### Finding the thickness of a film with (110) faces at which GaAs (zinc blende) reaches a target minimum direct gap

The task is to find the thickness of a film with (110) faces at which GaAs (zinc blende) has a minimum direct gap of 0.78 eV, to within 0.05 eV. Each run uses PBE in GPAW 26.7.0. Before these calculations, all structures were relaxed with a different method, PBEsol. Runs can only be done at 4, 10, 16 and 22 Å. Nothing in between is available.

The first run, at 4 Å, gives 1.88 eV. With the first run at an extreme setting giving too high a value, there was only one way to go, and 16 Å was run next, giving 0.93 eV. The value moved toward the target without reaching it. Going further, to 22 Å, gives 0.80 eV. The target of 0.78 eV is met within the tolerance, and the search finishes after three runs.

For reference, the runs are collected here in the order in which they were carried out.

| thickness (Å) | minimum direct gap (eV) |
|---|---|
| 4 | 1.88 |
| 16 | 0.93 |
| 22 | 0.80 |